Which of 11 films that contain tellurium has an electron affinity of 4.15 eV, within 0.03 eV, was determined by calculating the electron affinity of the candidates one by one with PBEsol in CP2K 2026.2. The crystal structures had been relaxed beforehand with PBE.

Values of the band gap are available from earlier calculations for all candidates and are collected in the following table.

| candidate | crystal structure | film | band gap (eV) |
|---|---|---|---|
| LiInTe2(110) | I-42d | 4.6 Å | 1.63 |
| Al2TeC(11-20) | R3m | 11.0 Å | 0.55 |
| Sc2GeTe4(100) | I-4m2 | 8.9 Å | 0.59 |
| HgCdTe2(11-20) | R3m | 4.7 Å | 1.58 |
| Cd6Te5Se(10-10) | P31m | 6.9 Å | 1.67 |
| CdPbTe2(10-10) | R-3m | 7.8 Å | 0.73 |
| CdHgTeS(11-20) | P3m1 | 4.5 Å | 1.88 |
| Sc2GeTe3Se(010) | Imm2 | 5.9 Å | 0.45 |
| AlCuTe2(11-20) | R-3m | 4.0 Å | 1.88 |
| Cd5Te4Se(010) | R3m | 4.6 Å | 1.98 |
| TeSe(100) | C2 | 11.0 Å | 0.63 |

Candidates were selected with the help of earlier results for films that contain tellurium, which show that a larger band gap mostly coincides with a smaller electron affinity.

The calculation for TeSe(100), chosen as the first candidate, yielded 4.81 eV. Since the value exceeded the target, LiInTe2(110), with a larger band gap of 1.63 eV, was calculated next, yielding 3.91 eV. Since the value fell short of the target, HgCdTe2(11-20), with a smaller band gap of 1.58 eV, was calculated next, yielding 3.61 eV. The result for HgCdTe2(11-20) moved away from the target, contrary to the rule of thumb, which indicates that the band gap is not the only factor. The search was nevertheless continued. As the value was too low, CdPbTe2(10-10) was taken next because of its smaller band gap of 0.73 eV. A value of 4.14 eV was obtained. Agreement within the tolerance was thereby obtained, and the search among the crystals was ended after four runs.